Among 10 boron-doped crystals, one with a maximum gap near the Fermi level of 1.7 eV, within 0.1 eV, was sought. Candidates were calculated one after another with GFN1-xTB, using tblite 0.8.0.

The following table lists the distance to the site's neighbours of every candidate, as obtained in earlier calculations.

```
candidate  crystal structure                                                               defect  mean distance to neighbours (Å)
SiC7                   P-43m                                            B-doped, cell of 32 atoms                            1.727
Si4SnC5                  R3m                                            B-doped, cell of 40 atoms                            1.973
Si4Ge5Sn                  Cm                                            B-doped, cell of 30 atoms                            2.210
Si3Ge                    R3m  B-doped, +4.5% biaxial strain in the (0001) plane, cell of 28 atoms                            2.255
Si3Ge7                   R3m                                            B-doped, cell of 30 atoms                            2.212
Ge3C5                  P-43m                                            B-doped, cell of 64 atoms                            1.754
Si4GeC5                   Cm                                            B-doped, cell of 30 atoms                            2.010
Si5SnC6                   Cm                                            B-doped, cell of 36 atoms                            1.777
SiGe5                   Imm2     B-doped, +1% biaxial strain in the (001) plane, cell of 30 atoms                            2.174
SiC                    I-4m2   B-doped, −1.2% biaxial strain in the (001) plane, cell of 32 atoms                            1.743
```

Among boron-doped crystals, a larger distance to the site's neighbours had mostly gone with a smaller maximum gap near the Fermi level in earlier results. The choice was guided by this.

The calculation for B-doped Si3Ge, the starting candidate, gave 0.2 eV. Too low. The search moved to a smaller distance to the site's neighbours and chose B-doped Si4GeC5, at 2.010 Å, which gave 1.8 eV. As this crystal met the target of 1.7 eV, it was taken as the result of the search.